Suppose we need the lattice parameter b of GeSn2C (Pmm2) to be 4.2685 Å, to within 0.0020 Å. At which pressure does that happen? Calculations with PBEsol in VASP 6.6.1 can tell us. Keep in mind that runs can only be done at the following settings: 0, 1.5, 3 and 4.5 GPa.

Our first try is at 0 GPa, and it gives 4.3079 Å. So far the value is too high. Since pressure usually shortens the lattice parameters, the next setting should lie on the side this points to, so we try 3 GPa. It gives 4.2785 Å.

Using a straight line through the two latest results, the estimate is about 4.0 GPa. The closest setting we can use is 4.5 GPa, and it yields 4.2674 Å. That is within the tolerance of the target, so the search is finished.

Here is a summary of all the runs, arranged in the order in which they were performed.

| pressure (GPa) | b (Å) |
|---|---|
| 0 | 4.3079 |
| 3 | 4.2785 |
| 4.5 | 4.2674 |